## The biaxial strain in the (001) plane at which Hg4Se3S (P-43m) attains a specified mean nearest-neighbour distance

This brief records a search for the biaxial strain in the (001) plane that brings the mean nearest-neighbour distance of Hg4Se3S (P-43m) to 2.6133 Å, to within 0.0008 Å, using PET-MAD-S 1.6+D3(BJ) as implemented in UPET. Results can be obtained at -2.4, -1.2, 0, +1.2 and +2.4 %. Intermediate or additional settings are not available.

The run at 0 % returns 2.6088 Å. At this stage the result is too low. It is known that stretching a crystal usually moves its atoms apart. The search therefore moves to +1.2 %, where the value is 2.6131 Å. This meets the target within the tolerance. The search concludes after two runs.